Question: at which share of Pt replaced by Pd does the lattice parameter a of Pt (fcc) reach 3.883 Å, within 0.002 Å? Answered by calculations with WC in SIESTA. Settings that can be run are limited to 0, 25, 50, 75 and 100 %.

First run at 25 %: 3.914 Å. The value is above the target, and the direction is not yet known. Second run at 0 % gives 3.931 Å. Straight-line estimate: 71 %. Next run at the nearest available setting, 75 %. Result 3.891 Å. A straight line through the last two runs reaches the target at about 90 %. Nearest available setting 100 %: 3.882 Å. The target was 3.883 Å, and this result is within tolerance. Done.